Adjusting the biaxial strain in the (0001) plane to reach a required electronic permittivity of Ca2AsCl (P3m1)

An electronic permittivity of 5.21, within 0.01, is targeted for Ca2AsCl (P3m1) by varying the biaxial strain in the (0001) plane. All runs were made in Quantum ESPRESSO 7.5 with LDA. All structures were relaxed with PBEsol before these calculations were carried out. Apart from -1.5, 0, +1.5 and +3 %, no settings are accessible to the runs.

A first calculation was made at +3 %, giving 5.18.

A result that is too low at the edge of the range leaves only one direction open. Accordingly, 0 % was chosen next, giving 5.26.

A linear estimate from the last two runs puts the target at about +1.9 %. The closest setting available, +1.5 %, was used and gives 5.21.

With this, the tolerance is satisfied and the search was stopped.